**Selecting from crystals that contain silicon by minimum direct gap**

This search identifies, among 10 crystals that contain silicon, a crystal whose minimum direct gap equals 0.46 eV within 0.03 eV, calculating one candidate at a time (r2SCAN, GPAW).

Each candidate's volume per atom, taken from earlier calculations, is listed in the table.

| candidate | structure | volume per atom (Å³) |
|---|---|---|
| SiGeO4 | P321 | 16.7 |
| TiSiC2 | P-4m2 | 11.8 |
| Si2GeC | I-42d | 15.0 |
| Si3Bi4 | P-43m | 31.3 |
| Si3Ge4Sn | Cm | 23.1 |
| SiGe2 | Cmcm | 21.9 |
| SiGe11 | P3m1 | 22.6 |
| HfTi2SiC4 | P3m1 | 13.1 |
| CrSi2 | P6_422 | 11.6 |
| Si5Ge6Sn | Cm | 22.5 |

Earlier results show that crystals that contain silicon with a larger volume per atom mostly have a smaller minimum direct gap. The selection follows this trend.

We start with SiGeO4, whose minimum direct gap comes out as 4.69 eV.

The result exceeds the target. Next is Si3Bi4, with a larger volume per atom of 31.3 Å³, which yields 0.35 eV.

To raise the result, the next candidate has a smaller volume per atom: Si3Ge4Sn at 23.1 Å³, yielding 0.23 eV.

Against the rule of thumb, the value for Si3Ge4Sn moved away from the target. The volume per atom is therefore only a partial guide, and the search proceeds. Since the value lies below the target, we turn to SiGe2, whose volume per atom is smaller at 21.9 Å³. It gives 0.45 eV.

This crystal meets the target of 0.46 eV, ending the search after four runs.